Search among films with (0001) faces that contain tin for a given surface energy

Task: find which of 10 films with (0001) faces that contain tin has a surface energy of 1.629 J/m², within 0.040 J/m². The surface energy is calculated for one candidate at a time with PBE in VASP 6.6.1.

The table lists the mean nearest-neighbour distance for each candidate, taken from earlier calculations.

| candidate | crystal structure | film | mean nearest-neighbour distance (Å) |
|---|---|---|---|
| Cu3Sn(0001) | P6_3/mmc | 8.6 Å | 2.642 |
| Mn3Sn(0001) | P6_3/mmc | 8.6 Å | 2.562 |
| WSn2(0001) | P6_222 | 12.5 Å | 2.804 |
| Sn3N4(0001) | P6_3/m | 3.5 Å | 2.037 |
| Ti3Sn(0001) | P6_3/mmc | 7.1 Å | 2.869 |
| Ni3Sn(0001) | P6_3/mmc | 6.4 Å | 2.564 |
| MgSnO3(0001) | R-3 | 19.0 Å | 2.037 |
| SnO2(0001) | P3_221 | 10.6 Å | 1.961 |
| ZnSnO3(0001) | R-3 | 9.5 Å | 2.002 |
| Li5Sn2(0001) | R-3m | 6.6 Å | 2.717 |

The choice is guided by earlier results for films with (0001) faces that contain tin: a larger mean nearest-neighbour distance there mostly comes with a higher surface energy.

1. Starting with ZnSnO3(0001), the result is 0.343 J/m².
2. This is too low, so the next candidate has a larger mean nearest-neighbour distance: Ti3Sn(0001), with 2.869 Å. It gives 1.615 J/m².

This crystal is the match, found after two runs.